The question addressed here is what pressure gives GeSn2C (Pmn2_1) a mean nearest-neighbour distance of 2.2551 Å, allowing a deviation of 0.0009 Å. It is answered by calculations with LDA in CP2K. Only the following settings can be computed: 0, 1, 2 and 3 GPa.

At 0 GPa, the initial calculation yields 2.2619 Å. The result up to this point is too high. Given that pressure usually brings the atoms closer together, the setting 2 GPa is taken next, and it gives 2.2490 Å. According to a straight line through the last two values, the target should be met at roughly 1.1 GPa. The run at 1 GPa, the nearest setting available, gives 2.2553 Å. As this lies within the tolerance around the target value, 2.2551 Å, the search stops here after three runs.